The aim is the biaxial strain in the (100) plane at which Cu3Pt (C2/m) has a Fermi velocity of 5.80 ×10⁵ m/s, to within 0.01 ×10⁵ m/s. Calculations use PBEsol+SOC in GPAW. The structures used here had earlier been relaxed with r2SCAN. Runs are restricted to -2.25, -1.5, -0.75 and 0 %, and the search is confined to these settings.

At -0.75 %, the first calculation gives 5.86 ×10⁵ m/s. That lies above the target. To find the direction, a second run is made at 0 %, and it gives 5.92 ×10⁵ m/s. By a straight line through the last two runs, the target lies at about -1.50 %. Taking the nearest setting, -1.5 %, the result is 5.80 ×10⁵ m/s. That result is within the tolerance, and the search stops after three runs.